This section determines the strain along [1-100] under uniaxial stress for which the transverse strain of BiSb3Te6 (R3m) is 0.858 % within 0.080 %. All runs use PBE+D3(BJ) in VASP. Runs are available at -2.4, -1.2, +1.2 and +2.4 % and at no intermediate or further settings.

A first run at +2.4 % results in −0.785 %.

The result so far is too low. Since a crystal that is stretched in one direction usually shrinks across it, the next run used −1.2 %, which gave 0.400 %.

The straight line through the two most recent results crosses the target at about −2.6 %. At −2.4 %, the nearest setting available, the result is 0.806 %.

This is sufficiently close to the target of 0.858 %, so the search ends after three runs.

All runs described above are summarised in the following table in chronological order.

| strain (%) | transverse strain (%) |
|---|---|
| 2.4 | −0.785 |
| −1.2 | 0.400 |
| −2.4 | 0.806 |